Search over biaxial strain in the (100) plane for a target volume per atom in Ba2ZnHgO4 (P2)

The question addressed here is what biaxial strain in the (100) plane gives Ba2ZnHgO4 (P2) a volume per atom of 19.843 Å³, within 0.040 Å³. It is answered by a sequence of MACE-MPA-0 calculations in MACE. Calculations are available only at the following settings: 0, +1.5, +3 and +4.5 %.

Starting at 0 %, the value obtained is 19.300 Å³. So far the result is too low. It is known that stretching a crystal usually gives it more volume. The search therefore moves to +3 %, which yields 19.831 Å³. This lies within the tolerance around the target of 19.843 Å³, and the search ends after two runs.